Biaxial strain in the (001) plane as a handle on the volume per atom of Ir2RuWO8 (Pmmm)

So, for Ir2RuWO8 (Pmmm), we're looking for the biaxial strain in the (001) plane where the volume per atom comes out at 10.344 Å³, within 0.040 Å³. Each run is a PBE calculation in VASP. The runs available to us cover -4.5, -3, -1.5 and 0 %, and nothing in between.

First we try 0 %, which gives 11.082 Å³. So far the result is too high. We know that stretching a crystal usually gives it more volume. That points us to -3 %, which comes out at 10.602 Å³. Drawing a straight line through these two points, the target falls at roughly -4.6 %. We go to -4.5 %, the closest setting we can use, and get 10.368 Å³. That is within the tolerance, so we stop.